## Selecting among crystals that contain magnesium by elastic constant C11

Among 9 crystals that contain magnesium, we searched for one with an elastic constant C11 of 143 GPa, within 8 GPa, calculating the elastic constant C11 with PBEsol in VASP for one candidate at a time. Values of the formation energy from earlier calculations were available for all candidates and are given below.

\begin{tabular}{lrr}
\hline
candidate & structure & formation energy (eV/atom) \\
\hline
MgGeS3 & R-3 & -0.689 \\
MgCdPb2P4 & I-4 & 0.024 \\
MgPb3 & Cu3Au type & -0.032 \\
MgNi3O4 & Pm-3m & -1.246 \\
MgAgP & P4/nmm & -0.310 \\
MgIr2O4 & spinel & -1.061 \\
MgAlInO4 & R3m & -2.501 \\
Mg4TiSnO8 & F-43m & -2.672 \\
Mg2ZnCdTe4 & P3m1 & -0.587 \\
\hline
\end{tabular}

Among crystals that contain magnesium, a higher formation energy had mostly gone with a lower elastic constant C11 in earlier results, and this was used to select the next candidate.

The search started with Mg4TiSnO8 and obtained 230 GPa.

As the result was too high, MgNi3O4 followed, with a higher formation energy of -1.246 eV/atom. It gave 330 GPa.

Contrary to the guiding tendency, the result for MgNi3O4 moved away from the target. Factors other than the formation energy evidently played a role, and the search continued. Since the value exceeded the target, the next candidate was chosen with a higher formation energy. The calculation for MgPb3 (-0.032 eV/atom) yielded 56 GPa.

A linear estimate based on the last two results gave a formation energy of about -0.417 eV/atom. The candidate MgAgP, with -0.310 eV/atom, was closest and resulted in 140 GPa.

The search among crystals ended here, as this candidate matched the target within the tolerance.